## Biaxial strain in the (001) plane and the density of SrLuAl4Ge4 (P2/m)

Goal: find the biaxial strain in the (001) plane at which the density of SrLuAl4Ge4 (P2/m) reaches 5.00 g/cm³, within 0.01 g/cm³. Calculations with PET-MAD-S 1.6 in UPET are used to answer this. Only 0, +0.8, +1.6 and +2.4 % are available as settings for the runs.

A first run is made at 0 % and gives 5.11 g/cm³. Current result is too high, and stretching a crystal usually lowers its density. That points to +0.8 %, which comes out at 5.06 g/cm³. From the last two runs, a linear estimate gives roughly +1.76 %. The closest setting that can be run is +1.6 %, and it yields 5.01 g/cm³. Close enough to 5.00 g/cm³. Done after three runs.

Runs so far, in chronological order:

```
strain (%),density (g/cm³)
0,5.11
0.8,5.06
1.6,5.01
```